Target: a lattice thermal conductivity at 300 K of 3.4 W/(m K) for KLiSe (P4/nmm), within 0.1 W/(m K), to be reached by adjusting the biaxial strain in the (110) plane. Runs use PBEsol in GPAW. Possible settings: -0.75, 0, +0.75 and +1.5 % only.

The first run, at −0.75 %, gives 4.0 W/(m K).
Since the first run was at the end of the range and already came out too high, the search can move in one direction only. +0.75 % gives 3.4 W/(m K).
The search ends with this run, as the result lies within the tolerance.